**Matching a target effective hole mass of SiO2 (I-42d) through adjustment of the biaxial strain in the (001) plane**

Calculations with rSCAN in VASP are used to find the biaxial strain in the (001) plane at which the effective hole mass of SiO2 (I-42d) matches 3.78 mₑ, with a tolerance of 0.05 mₑ. Runs were possible at -1, 0, +1 and +2 % only, and the discussion below is confined to these settings.

At +1 %, the initial calculation yields a value of 3.00 mₑ. As the value falls short of the target and the direction of change is not yet known, a second run is carried out at +2 %. It gives 2.69 mₑ. The straight line defined by the last two results crosses the target at roughly -1.5 %. The run at -1 %, the nearest setting, gives 3.75 mₑ. As this value is within the tolerance of the target, the search is concluded, having required three runs in total.